### Pressure and the lattice parameter c of AlAgTe2 (Amm2)

This section determines the pressure at which AlAgTe2 (Amm2) has a lattice parameter c of 13.3052 Å, within 0.0200 Å, using PBE+D3(BJ) in the unnamed plane-wave code. Only the following settings are available for the runs: 0, 0.5, 1 and 2 GPa.

The first run, at 0 GPa, gives 13.6988 Å.

So far the value is too high. Since pressure usually shortens the lattice parameters, the next setting lies on the side that corrects this, and 1 GPa gives 13.4673 Å.

According to a straight line through the last two runs, about 1.70 GPa should meet the target. The run at 2 GPa, the closest setting, gives 13.2963 Å.

The target of 13.3052 Å is met within the tolerance, and no further runs are needed.